**The band gap of crystals of space group Pm: looking for a match**

Among 10 crystals of space group Pm, we are looking for one whose band gap is 1.500 eV, to within 0.050 eV. Each candidate is calculated in turn with r2SCAN+D4 in VASP. The crystal structures had been relaxed beforehand with PBE+D3(BJ). The mean atomic mass of the candidates is already available and is listed here.

| candidate | mean atomic mass (u) |
|---|---|
| InBi2SbTe6 | 142 |
| Bi2Sb6Te6SeS5 | 108 |
| GaSbTeSe2 | 95 |
| AlInSeS | 63 |
| Bi2TeSeS | 131 |
| InBi2SbTe4S2 | 123 |
| Bi3SbTe5Se | 147 |
| Sb4Te3Se3 | 111 |
| AlGa3In4Se4S4 | 71 |
| AlGaIn2Se2S2 | 69 |

Among crystals of space group Pm, a higher mean atomic mass usually goes with a smaller band gap, according to earlier results. This helps us decide which candidate to try next.

1. First up is Bi3SbTe5Se. Its band gap is 0.431 eV.
2. Too low. The next candidate should have a lower mean atomic mass, so we pick GaSbTeSe2, with 95 u, and get 0.000 eV.
3. GaSbTeSe2 did not behave as the rule of thumb suggested: its result moved away from the target. So the mean atomic mass is not the whole story, and we keep searching. We are too low, which points to a crystal with a lower mean atomic mass. With 63 u, AlInSeS fits, and it gives 1.530 eV.

With that, this crystal meets the target of 1.500 eV, and no further candidates need checking.